This section looks for the share of Se replaced by S at which the lattice parameter a of MgZn2CdSe4 (Cm) comes to 15.0012 Å (to within 0.0400 Å). The calculations use PBEsol in VASP 6.6.1. Calculations can be run only at the following settings: 0, 25, 50, 75 and 100 %.

A first calculation at 50 % yields 14.7795 Å. This is below the target. With only one result, the direction is not yet known, so a second run at 25 % is needed. It yields 15.0221 Å. This meets the target. The setting sought is 25 %, where the value is 15.0221 Å, and two runs were needed to find it.